The aim here is a density of 5.711 g/cm³ for Na2SnPbO4 (P-6m2), accurate to 0.030 g/cm³, and the setting to vary is the pressure. All runs use SevenNet-l3i5 in SevenNet. It is worth stating the constraint explicitly: the only settings available for runs are 0, 2.5, 5 and 10 GPa.

We begin at 0 GPa and obtain 5.518 g/cm³.

The value so far is too low. Since pressure raises the density, the next setting should lie on the side this indicates, and so we take 2.5 GPa, which gives 5.725 g/cm³. That lies within the tolerance of the target, so the search ends here.